At which strain along [100] under uniaxial stress does the mean nearest-neighbour distance of VNiPt (Imm2) reach 2.578 Å, within 0.001 Å? Calculations with PBEsol in VASP are used to answer this. Calculations are available at -2, -1, 0, +1 and +2 % and at no other settings.

At +1 %, the starting point, the result is 2.572 Å.

With only one value, and that one below the target, the direction of the next step is not yet known. A run at -1 % is therefore added, giving 2.578 Å. Since this falls within the tolerance, the search is complete.